A target defect formation energy among point defects in crystals that contain hafnium

This search goes through 11 point defects in crystals that contain hafnium to find one with a defect formation energy of 4.3 eV, within 0.2 eV. Candidates are calculated one by one with r2SCAN, using the unnamed code.

Earlier calculations give the maximum shift of a host atom of each candidate, as listed below.

| candidate | crystal structure | defect | max. shift of a host atom (Å) |
|---|---|---|---|
| Hf2TiCN2 | I4/mmm | C-on-N antisite, cell of 30 atoms | 0.054 |
| HfTiSe4 | Pc | Hf vacancy, cell of 23 atoms | 0.799 |
| Hf2Ti5N7 | C2/m | N vacancy (site 4 of 4), cell of 27 atoms | 0.088 |
| Hf3As2S3 | P-62m | As-on-S antisite, cell of 24 atoms | 0.121 |
| HfTaNbC3 | Imm2 | Nb vacancy, cell of 29 atoms | 0.125 |
| Hf5NbC6 | P-3m1 | C vacancy (site 1 of 3), cell of 47 atoms | 0.079 |
| HfTa2Si6 | C222 | Ta vacancy, cell of 35 atoms | 0.144 |
| HfTi7Si8 | Pm | Ti vacancy (site 1 of 7), cell of 31 atoms | 0.111 |
| ZrHf2Ni4Sb4 | I-42m | Sb interstitial, cell of 34 atoms | 0.209 |
| Hf2CN | P-3m1 | Hf vacancy, cell of 35 atoms | 0.154 |
| Hf2InPt2Sb | I-42d | Li interstitial, cell of 25 atoms | 0.088 |

For point defects in crystals that contain hafnium, earlier results give a useful rule: when the maximum shift of a host atom is larger, the defect formation energy is mostly higher too. The choice below follows this rule. First, the Ti vacancy in HfTi7Si8 is calculated. The result is a defect formation energy of 3.5 eV. The value is short of the target, so a crystal with a larger maximum shift of a host atom comes next. For the Hf vacancy in Hf2CN, with 0.154 Å, the result is 6.1 eV. The value exceeds the target, so a crystal with a smaller maximum shift of a host atom comes next. For the As-on-S antisite in Hf3As2S3, with 0.121 Å, the result is 2.3 eV. This is too low, so the next candidate should have a larger maximum shift of a host atom. We take the Ta vacancy in HfTa2Si6, whose maximum shift of a host atom is 0.144 Å. It gives 4.3 eV. No further crystals need to be checked, because this result is within the tolerance. This crystal is the one that was looked for.